Target mean nearest-neighbour distance of Ba2Ni5Ge4 (C2/m): scan over biaxial strain in the (010) plane

At which biaxial strain in the (010) plane does the mean nearest-neighbour distance of Ba2Ni5Ge4 (C2/m) come to 2.4867 Å, within 0.0020 Å? Runs with PBEsol in VASP 6.6.1 were made to find out. No runs were possible between or beyond the listed settings, which were -1.6, -0.8, 0, +0.8 and +1.6 %.

The run at 0 % came first and gave 2.4825 Å. So far the value had been too low. It is known that stretching a crystal usually moves its atoms apart. On that basis +1.6 % was chosen next, and it gave 2.5002 Å.

The runs at 0 % and +1.6 % lay on either side of the target, so +0.8 % came next, with 2.4912 Å. No setting met the tolerance. The target of 2.4867 Å lay between the results for the neighbouring settings 0 % and +0.8 %, but neither was close enough. The closer of the two was 0 %, with 2.4825 Å. A straight line between the two results reached the target at about +0.39 %.

The table below records every run in the order in which it was carried out.

```
strain (%)	mean nearest-neighbour distance (Å)
0	2.4825
1.6	2.5002
0.8	2.4912
```